This section searches 13 crystals that contain oxygen for an effective electron mass of 0.230 mₑ ± 0.040 mₑ. Calculations use BLYP in SIESTA 5.4.2, one candidate at a time. The calculations use structures previously relaxed with PBE. The minimum direct gap of each candidate is known from earlier calculations:

```
candidate  structure  minimum direct gap (eV)
La2YAlO6      P4/mmm                    1.982
NaScTi2O6      I-42m                    2.083
CaZnO2            Cm                    2.042
NaHf2HO5          Cm                    3.025
MgZn4O5          R3m                    1.232
BaAl2SnO6         R3                    1.858
In2O3           Pbcn                    0.758
K3As5O9         P31m                    3.123
NaZr2HO5          Cm                    3.306
Tl3As5O9        P31m                    3.093
AlBO3           R-3c                    6.139
ScAlIn2O6         R3                    2.465
NaScSn2O6      I-42m                    1.363
```

Earlier results for crystals that contain oxygen show that those with a larger minimum direct gap mostly have a larger effective electron mass. This guides the choice of candidates.

Candidate 1: ScAlIn2O6, result 0.329 mₑ. Since the value is above the target, NaScTi2O6 is chosen for its smaller minimum direct gap (2.083 eV). Result: 1.269 mₑ. For NaScTi2O6, the deviation from the target increased despite the trend in minimum direct gap. The rule of thumb does not hold in every case. Since the value is above the target, In2O3 is chosen for its smaller minimum direct gap (0.758 eV). Result: 0.120 mₑ. Linear estimate from the last two results: minimum direct gap ≈ 0.885 eV. Nearest remaining candidate: MgZn4O5 (1.232 eV), result 0.204 mₑ. This is the crystal being searched for, and the search ends.